**Setting the biaxial strain in the (001) plane to hit a target in-plane stress for ZrTiNbN3 (I4mm)**

The question was which biaxial strain in the (001) plane brings the in-plane stress of ZrTiNbN3 (I4mm) to 5.3 GPa, give or take 0.6 GPa. I answered it with PET-OMat-S runs in UPET. Keep in mind that the settings are limited to -1, -0.5, +0.5 and +1 %.

I began with a run at -1 %. It came out at -6.0 GPa.

So far the value is too low. Since more stretching needs more tensile stress, the next setting should be +0.5 %. It gives 3.0 GPa.

From the last two runs, a linear estimate gives roughly +0.88 %. So I ran +1 %, the nearest setting. That gave 5.6 GPa.

This lies within the tolerance of the target. The search took three runs.

The table below lists every run in order.

| strain (%) | in-plane stress (GPa) |
|---|---|
| -1 | -6.0 |
| 0.5 | 3.0 |
| 1 | 5.6 |